**Finding the biaxial strain in the (100) plane at which Cs5Sr2As3 (I4/mmm) attains a chosen band gap**

Using LAK in VASP, I searched for the biaxial strain in the (100) plane at which the calculated band gap of Cs5Sr2As3 (I4/mmm) equals 0.42 eV to within 0.01 eV. Before these calculations, I had relaxed all structures with PBE. Calculations can be carried out only at the following settings: -0.75, 0, +0.75 and +1.5 %.

My first run used 0 % and gave a value of 0.53 eV. The result is too high, but one point cannot show the direction of change, so I added a run at +0.75 %. This gave 0.48 eV. A straight line through the last two runs reaches the target at about +1.65 %. The nearest available setting is +1.5 %, which gave 0.42 eV. This lies within the tolerance around the target of 0.42 eV, so I ended the search after three runs.